## Films with (10-10) faces: selection of a crystal with a given surface energy

The aim is to identify which of 17 films with (10-10) faces has a surface energy of 0.744 J/m², within 0.100 J/m². The surface energy is calculated for one candidate at a time with PET-MAD-S 1.6 in UPET. For each candidate, the mean nearest-neighbour distance has been obtained in earlier calculations. These values are listed here.

```
candidate        crystal structure    film  mean nearest-neighbour distance (Å)
V2WC3(10-10)                 P-62c   8.5 Å                               2.0537
LiCdCu2(10-10)            P6_3/mmc   3.7 Å                               2.4873
PdSb(10-10)              NiAs type   3.5 Å                               2.6547
Li2SnF6(10-10)               P-31m   8.7 Å                               1.9390
Ta2V3Si(10-10)            P6_3/mmc   4.3 Å                               2.4264
Al3Cu2(10-10)                P-3m1  14.4 Å                               2.4461
WB2(10-10)                P6_3/mmc  10.1 Å                               1.8978
VWN2(10-10)                  P-3m1   4.9 Å                               2.0229
Nb2N3(10-10)                 P-3m1   5.2 Å                               1.7768
WSiC2(10-10)                P6_3mc  13.4 Å                               1.8933
K2HgAs(10-10)             P6_3/mmc   9.0 Å                               3.1105
PdBi(10-10)              NiAs type   3.7 Å                               2.7540
Co2NiSi6(10-10)              P-3m1  13.0 Å                               2.2727
NbN(10-10)               NiAs type  12.8 Å                               2.1776
HfTi2N3(10-10)               P-3m1   5.3 Å                               1.9636
InBi(10-10)              NiAs type   3.6 Å                               3.0454
NbMoAs2(10-10)               P-3m1   8.6 Å                               2.5011
```

The choice of candidates is guided by earlier results for films with (10-10) faces, in which a larger mean nearest-neighbour distance mostly goes with a lower surface energy.

The search begins with K2HgAs(10-10), giving 0.153 J/m². Being below the target, the result points to a smaller mean nearest-neighbour distance. For PdBi(10-10) (mean nearest-neighbour distance 2.7540 Å), the calculation gave 0.590 J/m². A straight line through the last two results put the target at a mean nearest-neighbour distance of about 2.6284 Å. Of the remaining candidates, PdSb(10-10) came nearest (2.6547 Å) and gave 0.714 J/m². The target of 0.744 J/m² is thereby met within the tolerance, and this crystal is identified as the one sought.